Here we have 10 crystals that contain boron, and we want the one whose longitudinal speed of sound is 7.450 km/s, give or take 0.200 km/s. The longitudinal speed of sound of each candidate gets calculated with PET-OMat-S in UPET 0.3.1, one after the other. Each candidate comes with a known mean atomic mass:

```
candidate  structure  mean atomic mass (u)
B6Sb5As         P3m1                  62.4
B4P3N          P-43m                  18.8
CoNi2B3         Amm2                  34.8
MnCoB2        P2_1/m                  33.9
Fe3CoB4           Pm                  33.7
NiB             Cmcm                  34.8
Al2GaBN4       I-42m                  23.8
B2Te5           I4/m                  94.2
Hf3Nb3B4        Amm2                  85.7
AlGa2B3N6         Cm                  23.6
```

Going by earlier results for crystals that contain boron, those whose mean atomic mass is higher mostly have a longitudinal speed of sound that is lower. That steers the next pick.

1. The search opens with B6Sb5As, with a longitudinal speed of sound of 6.037 km/s.
2. Below the target. Next is CoNi2B3, whose mean atomic mass is lower at 34.8 u, giving 7.637 km/s.

Here we have it: this crystal is the one we wanted.